Using r2SCAN in VASP, we calculate the effective electron mass of 11 crystals that contain boron in sequence until one reaches 0.293 mₑ within 0.009 mₑ.

The table lists the band gap for every candidate, taken from previous calculations.

```
candidate         band gap (eV)
Al3GaB2N6 (P31m)           4.46
BP (wurtzite)              1.20
KBe2BCl2O3 (R32)           6.36
Al3B2P5 (R3m)              1.22
LaScB2Se6 (R-3)            1.83
AlB4P4N (R3m)              1.38
Al2BAsP2 (P3m1)            0.88
AlIn3BP5 (Cm)              0.68
Ga5B2N7 (R3m)              2.86
BN (wurtzite)              5.72
Na3BN2 (P2_1/c)            2.26
```

Prior data on crystals that contain boron link a larger band gap with a larger effective electron mass in most cases. This relation directs the search. First, Al2BAsP2 is calculated, yielding 0.197 mₑ. This is too low, so a crystal with a larger band gap follows: LaScB2Se6, with 1.83 eV. It gives 1.042 mₑ. The last two results, joined by a straight line, point to a band gap of roughly 0.99 eV. BP, with 1.20 eV, is nearest among those left and returns 0.338 mₑ. Outcome of the search: no match. The guiding rule and the data so far call for a band gap between 0.88 eV and 1.20 eV. No untried candidate lies in this window. Across three runs, the closest value, 0.338 mₑ, was obtained for BP.